The question here is at which biaxial strain in the (010) plane the density of WMoTe2SeS (Pmn2_1) reaches 7.93 g/cm³, within 0.02 g/cm³. We answer it with PBE+D3(BJ) calculations in GPAW. The available settings are limited to 0, +1.2, +2.4 and +3.6 %.

The first run, at 0 %, gives 8.38 g/cm³.

Our current value is too high, and stretching a crystal usually lowers its density. The search therefore moves to +1.2 %, which gives 8.23 g/cm³.

A linear estimate from the last two runs points to about +3.6 %. The nearest setting we can use is +3.6 %, and it gives 7.93 g/cm³.

The result falls within the tolerance, so the search is finished after three runs.